Finding the biaxial strain in the (10-10) plane that gives CuAuGe2 (P-3m1) a chosen mean nearest-neighbour distance

The aim is a mean nearest-neighbour distance of 2.5530 Å for CuAuGe2 (P-3m1), within 0.0010 Å, and the setting to vary is the biaxial strain in the (10-10) plane. Each run is a PET-MAD-S 1.6 calculation in UPET. For this question I work with the settings -1, 0, +1 and +2 % only, because those are the ones at which a run can be done.

At 0 % I obtain 2.5388 Å. The value so far is too low. Since stretching a crystal usually moves its atoms apart, I move to +1 %, which gives 2.5460 Å. A straight line through the last two runs reaches the target at about +2.0 %. The nearest setting available is +2 %, which gives 2.5528 Å. This is close enough to the target of 2.5530 Å, and the search ends after three runs.